### The minimum direct gap of Ba2Na2H3F3 (P-4m2) as a function of the pressure

Which pressure brings the minimum direct gap of Ba2Na2H3F3 (P-4m2) to 3.52 eV, within 0.01 eV, was established by successive PBEsol calculations with GPAW. Calculations are available only at 0, 3, 6 and 12 GPa, so the search is confined to these settings.

The first calculation, at 0 GPa, gives 3.38 eV.

With the first run placed at one end of the range of settings and its result too low, the remaining candidates all lay on one side, and the following run, at 6 GPa, gave 3.52 eV.

This lies within the tolerance, and the search ended there.